The question is at which share of Te replaced by Se the formation energy of Ag2As2Te3S3 (Cm) reaches 0.027 eV/atom, within 0.002 eV/atom. I answered it with PBEsol calculations in GPAW 26.7.0. Only 0, 33.3, 66.7 and 100 % are available as settings for the runs.

The first run, at 0 %, gives 0.051 eV/atom.

The first result, taken at the outermost setting, exceeded the target. The search can only move one way from there, so 66.7 % followed, giving 0.027 eV/atom.

That is within the tolerance, so the search stops here.